Among 8 elemental crystals, the aim is to find one with an elastic constant C44 of 14.53 GPa, within 2.00 GPa. The elastic constant C44 is calculated with vdW-DF2 in SIESTA 5.4.2, one candidate at a time.

The starting point is the volume per atom of each candidate, taken from earlier calculations. The table lists them.

| candidate | structure | volume per atom (Å³) |
|---|---|---|
| Mg | hcp | 22.86 |
| Ta | bcc | 19.07 |
| Sr | bcc | 51.03 |
| Mg | bcc | 22.65 |
| Li | fcc | 19.15 |
| Sr | fcc | 50.27 |
| W | bcc | 16.98 |
| Si | diamond | 21.66 |

Among elemental crystals, a larger volume per atom mostly goes with a smaller value of the elastic constant C44, according to earlier results. The search uses this relation.

1. The calculation begins with Ta and yields 62.56 GPa.
2. This result is too high. A crystal with a larger volume per atom is taken next. This is Mg (hcp), with a volume per atom of 22.86 Å³, and it gives 19.86 GPa.
3. Since the result is too high, a candidate with a larger volume per atom is chosen. Sr (fcc) has a volume per atom of 50.27 Å³ and gives 15.78 GPa.

At 15.78 GPa, the value for Sr (fcc) is close enough to 14.53 GPa. The search is complete after three runs.